Runs with PET-MAD-S 1.6 in UPET are to find the strain along [100] under uniaxial stress at which the volume per atom of Si3GeSnC3 (Pmm2) is 13.726 Å³, within 0.020 Å³. The settings are limited to -3, -1.5, 0, +1.5 and +3 %.

Start at 0 %, giving 13.509 Å³. The value is too low. Since stretching a crystal usually gives it more volume, the next setting is +3 %, which gives 13.721 Å³. This meets the target: +3 %, with 13.721 Å³, after two runs.